We are given 11 crystals that contain antimony. We look for one whose maximum zone-centre phonon frequency without LO shift equals 605 cm⁻¹ to within 20 cm⁻¹. Each candidate is calculated separately with GFN1-xTB in tblite.

Earlier calculations give the volume per atom of each candidate. The table below lists these values.

```
candidate	structure	volume per atom (Å³)
Al3Ga3SbAs5	Cm	23.54
Ga4SbAsP4	R3m	23.65
Al3Ga3SbP5	P3m1	22.63
Ga5SbAs2P4	Cm	23.28
B7SbN8	Amm2	10.51
In5SbP4	Imm2	27.82
Al3GaSbAs3	Pmm2	23.15
In4SbAs2P	P-42m	29.15
Ga3SbN4	Cm	13.21
Al2Ga5SbAs6	R3m	24.02
B5SbAs2P2	Imm2	13.24
```

For crystals that contain antimony, earlier results link the volume per atom to the maximum zone-centre phonon frequency without LO shift. A larger volume per atom mostly comes with a lower maximum zone-centre phonon frequency without LO shift. The search follows this trend.

A first calculation for Ga4SbAsP4 yields a maximum zone-centre phonon frequency without LO shift of 340 cm⁻¹.

This is too low. So we choose a crystal with a smaller volume per atom: Al3Ga3SbP5, with 22.63 Å³. It gives 458 cm⁻¹.

We are below the target. We therefore move to a smaller volume per atom. The candidate Ga3SbN4 has 13.21 Å³ and gives 600 cm⁻¹.

The tolerance is met. We have found the crystal after three runs.